## Finding the right pressure for the mean nearest-neighbour distance of Zn2TeSe (P-4m2)

We looked for the pressure that brings the mean nearest-neighbour distance of Zn2TeSe (P-4m2) to 2.4643 Å, with a tolerance of 0.0030 Å, using Stillinger-Weber in LAMMPS 22 Jul 2025. Our choice was restricted to the settings we could actually run, which were 0, 2, 4 and 6 GPa.

The first run, at 0 GPa, gives 2.5211 Å. So far the value is too high. We know that pressure usually brings the atoms closer together, so the next step was 4 GPa, which gave 2.4814 Å. From a straight line through the last two runs we expect the target at about 5.7 GPa. The nearest setting is 6 GPa, giving 2.4644 Å. That is within the tolerance, so the search stops here.